Goal: a transverse speed of sound of 3.53 km/s ± 0.10 km/s among 11 crystals of three elements. Candidates are calculated one by one (PBE, the unnamed code). Volume per atom for each candidate, from earlier calculations:

| candidate | structure | volume per atom (Å³) |
|---|---|---|
| SrEu3O4 | Pm-3m | 16.55 |
| ZnGeP2 | I-42d | 20.50 |
| Ca3Mg3N4 | P2/m | 16.16 |
| VAgO3 | Fd-3m | 12.39 |
| GaInS2 | P4/mmm | 20.89 |
| Ga2TeS2 | P1 | 27.01 |
| TaNb3N4 | C2 | 10.95 |
| NaZrS2 | R3m | 20.31 |
| In2AsP | R3m | 27.99 |
| Sc4CN3 | Pm-3m | 11.80 |
| GaHO2 | Pnma | 8.55 |

In earlier results for crystals of three elements, volumes per atom and transverse speeds of sound mostly move in opposite directions, a larger volume per atom going with a lower transverse speed of sound. This guides the choice.

For Sc4CN3, tried first, the transverse speed of sound comes out at 5.69 km/s. To come down, the search turns to a larger volume per atom: ZnGeP2 (volume per atom 20.50 Å³) yields 3.48 km/s. So this crystal is the one sought.